The search concerns which of 12 crystals that contain lanthanum has an effective hole mass of 0.21 mₑ to within 0.05 mₑ. Candidates are evaluated one by one using PBEsol in the unnamed code. For each candidate, the band gap obtained in earlier calculations is summarised in the table below.

```
candidate,band gap (eV)
LaTaPb2O6 (I4/m),1.5
LaNbPb2S3O3 (Pmm2),1.6
LaTaSn2O6 (Pmm2),1.0
LaScSe3 (Pnma),1.2
La2MgSiO6 (R-3),4.0
Na2La2Zr3O10 (I4/mmm),3.2
LaYAl2O6 (I-42m),3.6
LaScAl2O6 (P-3m1),3.5
Cs3LaLu2S6 (C2/m),2.0
KLaZnH6 (P3m1),1.3
CaLa2SiO6 (R-3),4.2
LaNiBi (half-Heusler),0.4
```

Candidates are selected on the basis that, for crystals that contain lanthanum, earlier results mostly link a larger band gap with a larger effective hole mass.

Calculation of the first candidate, LaYAl2O6, gives 1.07 mₑ.

A smaller band gap is sought next because the value is too high, and LaTaPb2O6, with a band gap of 1.5 eV, gives 0.64 mₑ.

The result lies above the target, and the next candidate is therefore LaNiBi, whose band gap is smaller at 0.4 eV. A value of 0.18 mₑ is obtained.

The target of 0.21 mₑ is met by LaNiBi, for which 0.18 mₑ is obtained after three runs.